### Searching crystals of space group Pm for a target mean nearest-neighbour distance

The target is a mean nearest-neighbour distance of 2.308 Å, within 0.040 Å. There are 11 crystals of space group Pm to choose from. Candidates are calculated one by one, using PBEsol in VASP 6.6.1. The table lists the mean atomic mass of each candidate. These values are already known.

| candidate | mean atomic mass (u) |
|---|---|
| ZnHgSeSO8 | 42.08 |
| Zr2N2O | 45.29 |
| Hf2SiPbO8 | 60.02 |
| AlInAsP | 61.92 |
| ZrSi2GeO8 | 29.00 |
| Ag2PdSn | 110.22 |
| AlGa7Sb2As5P | 72.76 |
| Ni2PtRuSi4 | 65.73 |
| K4Na4AsPCl2 | 35.43 |
| ZnAl2SnN4 | 36.76 |
| AlGaIn6N8 | 56.11 |

The choice is guided by earlier results. In crystals of space group Pm, the mean atomic mass and the mean nearest-neighbour distance mostly rise together. A higher mean atomic mass points to a larger mean nearest-neighbour distance. Start with ZnHgSeSO8. The calculation gives 1.674 Å. The result is below the target. A crystal with a higher mean atomic mass is needed. AlGa7Sb2As5P has a mean atomic mass of 72.76 u, and it gives 2.448 Å. Draw a straight line through the last two results. It reaches the target near a mean atomic mass of 67.21 u. The closest remaining candidate is Ni2PtRuSi4, with 65.73 u. Its result is 2.318 Å. The value lies within the tolerance. The crystal we wanted has been found.